**Target Young's modulus among crystals of space group I4/mmm that contain germanium**

Which of 11 crystals of space group I4/mmm that contain germanium has a Young's modulus of 198.6 GPa, within 6.0 GPa? Candidates are calculated one at a time with MACE-MPA-0 in MACE. The volume per atom of every candidate is known from earlier calculations and is listed below.

```
candidate      volume per atom (Å³)
Co2Si2Ge                       14.0
Ge3Te2S                        24.8
NbGe2                          16.7
Ni3Pt5Si8Ge8                   16.6
Sc2Zn4FeGe2                    17.4
Sc2Ga4FeGe2                    17.5
Mg8Si2GeSn                     22.6
TiTaGe                         17.3
Ba2CaGe4PbO12                  12.0
SrGe4                          23.3
Fe12Pt2SiGe                    12.4
```

Among crystals of space group I4/mmm that contain germanium, earlier results show that a larger volume per atom mostly goes with a lower Young's modulus. This guides the choice of candidates.

The search starts with Co2Si2Ge, whose Young's modulus comes out as 97.3 GPa.

Since the value is too low, the next candidate is Ba2CaGe4PbO12, whose volume per atom is smaller (12.0 Å³). Result: 236.2 GPa.

Linear estimate: volume per atom of about 12.5 Å³. Nearest remaining candidate: Fe12Pt2SiGe (12.4 Å³), giving 145.4 GPa.

After three runs, the search stops with no crystal found. The results and the guiding rule place the required volume per atom between 12.0 Å³ and 12.4 Å³. None of the remaining candidates lies there, and the nearest value obtained is 236.2 GPa, for Ba2CaGe4PbO12.